Calculations with MACE-MPA-0, carried out in MACE, are used to find the biaxial strain in the (100) plane at which Si2GeSnO8 (C2) has a density of 3.168 g/cm³, to within 0.010 g/cm³. At settings other than -2.4, -1.2, 0, +1.2 and +2.4 %, no runs could be done.

The search begins at 0 %, where the result is 3.101 g/cm³. The current result is too low, and stretching a crystal usually lowers its density. This fixes the side on which the next setting is chosen. At -2.4 % the calculation gives 3.227 g/cm³.

A straight line fitted through the two latest points meets the target near -1.3 %. The closest setting available, -1.2 %, yields 3.163 g/cm³. The deviation from the target is now within the tolerance, and the search is concluded.